**Finding the share of Sn replaced by C that gives Si3Sn (P3m1) a chosen lattice parameter a**

At which share of Sn replaced by C does the lattice parameter a of Si3Sn (P3m1) reach 4.058 Å, within 0.020 Å? Calculations with GFN1-xTB in tblite answer this. Calculations are available only at 0, 25, 50 and 75 %.

The first result, at 25 %, is 3.911 Å. A second run is needed to find the direction, as the value is too low. At 0 % it gives 4.050 Å. That is close enough to 4.058 Å. The search needed two runs in all.